## Co3RuSi8 (C2/m): adjusting pressure to reach a set density

At what pressure does Co3RuSi8 (C2/m) have a density of 5.7 g/cm³, within 0.1 g/cm³? PBE runs in GPAW are used to find out. The available settings are 0, 5, 10 and 20 GPa, and nothing in between can be run.

Starting at 0 GPa yields 5.2 g/cm³. The value so far is too low. Since pressure raises the density, the next setting is 10 GPa. It gives 5.4 g/cm³. The last two results, joined by a straight line, point to about 25.0 GPa. At 20 GPa, the closest setting, the value is 5.7 g/cm³. That is within the tolerance of the target, so the search ends.